For Mg2Ge (antifluorite), the volume per atom depends on the isotropic strain. The aim is a volume per atom of 19.50 Å³, within 0.20 Å³. We calculate it with r2SCAN in the unnamed plane-wave code. Only the settings -5.76, -3.12, -1.25, -0.76 and 0 % can be computed. Values between them are not available.

A first calculation at 0 % yields 21.51 Å³.

So far the result is too high. It is known that a stretched lattice has more volume per atom. The search therefore moves to -0.76 %. The value there is 21.02 Å³.

Drawing a straight line through the last two points, we expect the target near -3.12 %. The run at -3.12 %, the nearest setting, gives 19.56 Å³.

The result is close enough to 19.50 Å³. The search is complete after three runs.

The runs described so far are gathered in the table below, in their original order.

```json
[
  {"strain (%)": 0, "volume per atom (Å³)": 21.51},
  {"strain (%)": -0.76, "volume per atom (Å³)": 21.02},
  {"strain (%)": -3.12, "volume per atom (Å³)": 19.56}
]
```